### The elastic constant C11 across crystals with the Heusler structure that contain copper and the search for a chosen value

Calculations with PBEsol in VASP are used to search 13 crystals with the Heusler structure that contain copper for one whose elastic constant C11 comes to 174.29 GPa, allowing a deviation of 3.00 GPa, with one candidate calculated at a time. For each of the candidates, the formation energy is known from previous calculations, as summarised in the table that follows.

```
candidate  formation energy (eV/atom)
AlCu2Ru                        −0.019
Al2CuRh                        −0.631
ZrZnCu2                        −0.240
HfAlCu2                        −0.349
YInCu2                         −0.352
Al2CoCu                        −0.390
Ga2CuIr                        −0.214
Al2NiCu                        −0.459
TiTaCu2                         0.090
ZrAlCu2                        −0.377
Li2InCu                        −0.121
Ni2CuSn                        −0.182
LiAlCu2                        −0.210
```

Previous results for crystals with the Heusler structure that contain copper suggest an opposing trend: where the formation energy is higher, the elastic constant C11 is mostly lower, and the search draws on this.

Starting with LiAlCu2, the calculation gives an elastic constant C11 of 121.38 GPa.

This falls short of the target, and the search therefore turns to a crystal with a lower formation energy, namely Al2CoCu (−0.390 eV/atom). Its result is 202.80 GPa.

A linear estimate from the two latest results gives a formation energy of about −0.327 eV/atom for the target, and HfAlCu2, which at −0.349 eV/atom comes nearest among the remaining crystals, gives 192.56 GPa.

With the value too high, the next choice is ZrZnCu2, which has a higher formation energy of −0.240 eV/atom and gives 175.95 GPa.

This crystal is therefore the one that was sought, and the search ends here.